We searched 15 films that contain silver for an electron affinity of 2.357 eV within 0.070 eV, running PBEsol in the unnamed plane-wave code on one candidate at a time. The table below lists the mean nearest-neighbour distance of each candidate from earlier calculations.

```
candidate           crystal structure    film  mean nearest-neighbour distance (Å)
Ag3AsS4(100)                   Pmn2_1   3.9 Å                               2.2434
In2CuAgS4(100)                    I-4   8.4 Å                               2.3170
In2CuAgTe2Se2(100)                 C2  15.2 Å                               2.5216
Ag2SeO4(001)                     Fddd   6.3 Å                               1.8563
MgAg2GeTe4(100)                 I-42m   6.3 Å                               2.6407
Cs3K2AgSb2(11-20)                R-3m   9.3 Å                               3.1973
Ag2O(111)                       Pn-3m   5.4 Å                               2.0455
InAgS2(010)                    Pna2_1  12.3 Å                               2.4497
BaAgBi(11-20)                P6_3/mmc   9.8 Å                               2.9899
Ba2Ag2BiP(11-20)                P-6m2   9.4 Å                               2.8062
CaAgSb(010)                      Pnma   4.6 Å                               2.8235
InCdAgSe3(010)                     Cm   4.3 Å                               2.5396
SrAgBiSe3(010)                 P2_1/m   4.2 Å                               2.6700
Ag2Te(010)                     P2_1/c   6.6 Å                               2.7127
Na2Ag3Cl5(010)                   C2/m   5.9 Å                               2.5683
```

In earlier results for films that contain silver, the electron affinity was mostly smaller when the mean nearest-neighbour distance was larger. The candidates were chosen with this in mind. The electron affinity of Ag2O(111), the first candidate, was 4.657 eV. The value exceeded the target, so we moved to a larger mean nearest-neighbour distance and took BaAgBi(11-20) (2.9899 Å), which gave 3.203 eV. Too high: the next choice was Cs3K2AgSb2(11-20), whose mean nearest-neighbour distance was larger at 3.1973 Å. The result was 2.339 eV. This was the crystal the search had been looking for, found after three runs.